At what biaxial strain in the (001) plane does the volume per atom of GaIn5As6 (Cm) reach 28.2 Å³, to within 0.1 Å³? We answer this with calculations using AM05 in SIESTA. In this exercise the calculations can be carried out only at the settings 0, +1.2, +2.4 and +3.6 %, so the answer must be chosen from among these values.

Our first run is made at 0 %, and it gives 27.8 Å³. So far the value is too low. Since stretching a crystal usually gives it more volume, the next setting should lie on the side that corrects this, and we therefore try +1.2 %, which gives 28.2 Å³. The result lies within the tolerance, and the search for 28.2 Å³ is complete after two runs.